Using SevenNet at the SevenNet-0 level, we search for the biaxial strain in the (001) plane at which CeO2 (fluorite) attains a volume per atom of 13.22 Å³, to within 0.04 Å³. The search is restricted to the discrete settings -2, -1, 0, +1 and +2 %.

The search begins at 0 %, where the value is 13.60 Å³.

The present value is too high. Because stretching a crystal usually gives it more volume, the appropriate next setting is -2 %, and this yields 13.25 Å³.

As this matches 13.22 Å³ within the tolerance, the procedure is complete after two runs.